Target volume per atom of Si3C (P-4m2): search over pressure

Sought: the pressure at which Si3C (P-4m2) has a volume per atom of 13.977 Å³, within 0.050 Å³. Calculated with PET-OMAD-S in UPET 0.3.1. Runs are possible only at the following settings: 0, 3, 6 and 9 GPa.

The first run, at 0 GPa, gives 14.594 Å³. The value so far is too high. Since pressure lowers the volume per atom, the next run uses 3 GPa, which gives 14.265 Å³. The last two runs, joined by a straight line, put the target at about 5.6 GPa. The run at 6 GPa, nearest available, gives 13.966 Å³. The result is within the tolerance, and the search stops.